For MnPO4 (Cmcm), the question is which biaxial strain in the (001) plane yields a mean nearest-neighbour distance of 1.6057 Å, within 0.0005 Å. The answer is sought through PBE calculations performed with VASP 6.6.1. The admissible settings are limited to -2, -1, 0, +1 and +2 %.

At 0 %, the initial calculation yields 1.6043 Å.
At this stage the result is too low. It is known that stretching a crystal usually moves its atoms apart. The search therefore moves to +1 %, where the value is 1.6068 Å.
No available setting meets the tolerance. The target of 1.6057 Å lies between the results for 0 % and +1 %, which are neighbouring settings, yet neither result is close enough. The nearest is +1 %, with 1.6068 Å. Linear interpolation between the two results reaches the target at about +0.6 %.